This search covers 12 crystals of space group I-42m that contain tellurium. We seek a density of 5.4 g/cm³ within 0.1 g/cm³. Each candidate is calculated in turn with PBE in GPAW 26.7.0.

The table lists the mean atomic mass of each candidate, which is already known.

```json
[
  {"candidate": "Ga3InTe4", "mean atomic mass (u)": 104.30},
  {"candidate": "K2TiHgTe4", "mean atomic mass (u)": 104.63},
  {"candidate": "Li3BiTe4", "mean atomic mass (u)": 92.52},
  {"candidate": "LiMn2InTe4", "mean atomic mass (u)": 92.75},
  {"candidate": "Cu2HgSiTe4", "mean atomic mass (u)": 108.27},
  {"candidate": "Li3AsTe4", "mean atomic mass (u)": 75.77},
  {"candidate": "Au2HgSiTe4", "mean atomic mass (u)": 141.63},
  {"candidate": "Li3PTe4", "mean atomic mass (u)": 70.27},
  {"candidate": "Mn2InAgTe4", "mean atomic mass (u)": 105.37},
  {"candidate": "Ag2HgSiTe4", "mean atomic mass (u)": 119.35},
  {"candidate": "Mn2InCuTe4", "mean atomic mass (u)": 99.83},
  {"candidate": "NaMn2InTe4", "mean atomic mass (u)": 94.76}
]
```

Among crystals of space group I-42m that contain tellurium, those with a higher mean atomic mass mostly have a higher density, according to earlier results. The search uses this trend.

For Ga3InTe4, the first candidate, the density is 5.8 g/cm³.

Too high, so a crystal with a lower mean atomic mass is tried: NaMn2InTe4, at 94.76 u, which gives 4.6 g/cm³.

A linear estimate from the last two results points to a mean atomic mass near 101.12 u. The closest remaining candidate is Mn2InCuTe4 (99.83 u). Its result is 5.4 g/cm³.

The tolerance is met. The search is complete after three runs.